The aim of this part was to find the thickness of a film with (100) faces at which the work function of NbGa3 (I4/mmm) reached 4.485 eV, within 0.001 eV. To answer this, calculations were run with PBEsol in GPAW. Because runs were possible at 3.8, 5.7, 7.5 and 9.4 Å only, the search was restricted to this set of settings.

The first setting tried was 5.7 Å, and the result was 4.482 eV. The value was below the target. Since one run could not show the direction, a second run was made at 3.8 Å, which gave 4.023 eV.

The last step had moved the result away from the target, so the search turned to the other side. The run at 9.4 Å gave 4.505 eV. Because the target lay between the values at 5.7 Å and 9.4 Å, the next run was placed at 7.5 Å, in between, and it gave 4.485 eV. Since this lay within the tolerance, no further runs were needed, and four runs had been made in total.